Here the task is to tune the share of In replaced by Al until the band gap of GaIn3N4 (Cm) is 0.704 eV, within 0.200 eV. The runs are done with PBE in VASP. In this exercise, calculations are limited to 0, 33.3, 66.7 and 100 %.

The calculation at 0 % comes out at 0.000 eV. Our first run sat at the end of the range of settings, and its value came out too low. Only settings on one side remain, so we try 33.3 % next, which gives 0.731 eV. That is close enough to the target of 0.704 eV, and we stop after two runs.